### Search over biaxial strain in the (0001) plane for a target strain normal to the plane in MnRuAs (P-62m)

Calculations with SevenNet-l3i5 in SevenNet 0.13.0 were used to establish at which biaxial strain in the (0001) plane the strain normal to the plane of MnRuAs (P-62m) comes to -3.648 %, with a tolerance of 0.300 %. The runs are restricted to the settings -3, -1.5, +1.5 and +3 %.

Starting at -1.5 % gave 1.706 %. It is known that a crystal that is stretched in a plane usually gets thinner across it. Because the current value is too high, +3 % was chosen next, and it yielded -3.561 %. This is within the tolerance of the target, and the search was ended after two runs.